Goal: among 12 crystals of space group P2/m, find one whose formation energy is -1.15 eV/atom within 0.04 eV/atom. Calculations use rVV10 in VASP 6.6.1, one crystal at a time.

The mean atomic mass of each candidate is already known:

| candidate | mean atomic mass (u) |
|---|---|
| TiMoSe4 | 76.62 |
| ZrMoSe4 | 83.84 |
| TaPtSe4 | 115.32 |
| IrOsSe4 | 116.39 |
| TiPdTe4 | 110.78 |
| HfPtTe2Se2 | 131.12 |
| WMo3 | 117.92 |
| ZrSn3Se8 | 89.93 |
| IrMoSe4 | 100.68 |
| ZrMoS4 | 52.57 |
| TiVTe4 | 101.53 |
| ZrWS4 | 67.22 |

We use a trend from earlier results for crystals of space group P2/m: where the mean atomic mass is higher, the formation energy is mostly higher.

We start with TiVTe4, which gives -0.44 eV/atom. The value is above the target. We move to a lower mean atomic mass and try ZrMoS4 (52.57 u), which gives -1.12 eV/atom. That matches -1.15 eV/atom. The search ends after two runs.